We search 11 crystals of space group C2/m for one with a band gap of 3.6 eV, within 0.1 eV, and calculate each candidate in turn with PBE in GPAW. All structures come from a prior relaxation with PBEsol. We start from the mean atomic mass, already known for all candidates:

```json
[
  {"candidate": "Y2Si2O7", "mean atomic mass (u)": 31.45},
  {"candidate": "Al3InN4", "mean atomic mass (u)": 31.47},
  {"candidate": "Al4Pt3", "mean atomic mass (u)": 99.02},
  {"candidate": "Ge2OF5", "mean atomic mass (u)": 32.03},
  {"candidate": "Ti3Al4", "mean atomic mass (u)": 35.93},
  {"candidate": "Al3BN4", "mean atomic mass (u)": 18.47},
  {"candidate": "LaY5Nb2O14", "mean atomic mass (u)": 45.15},
  {"candidate": "NaCo2AgO4", "mean atomic mass (u)": 39.09},
  {"candidate": "Rb4NCl", "mean atomic mass (u)": 65.22},
  {"candidate": "TaFeSi2Pb2", "mean atomic mass (u)": 117.89},
  {"candidate": "MgHgSe10", "mean atomic mass (u)": 84.55}
]
```

We choose candidates using a trend from earlier results for crystals of space group C2/m: where the mean atomic mass is higher, the band gap is mostly smaller.

First comes Y2Si2O7, with a result of 5.0 eV.

Too high, so we pick Rb4NCl, with a higher mean atomic mass of 65.22 u, and get 0.0 eV.

A straight line through the last two results puts the target at a mean atomic mass of about 40.91 u. Of the crystals left, NaCo2AgO4 comes nearest, with 39.09 u. It gives 0.5 eV.

The result is too low. Next comes Al3InN4, whose mean atomic mass is lower at 31.47 u, and it yields 1.9 eV.

We close the search with four runs done and no hit. The wanted crystal should have a mean atomic mass between 31.45 u and 31.47 u, according to the results and the search rule, but the list of untried candidates holds none in that range. The closest value belongs to Y2Si2O7, at 5.0 eV.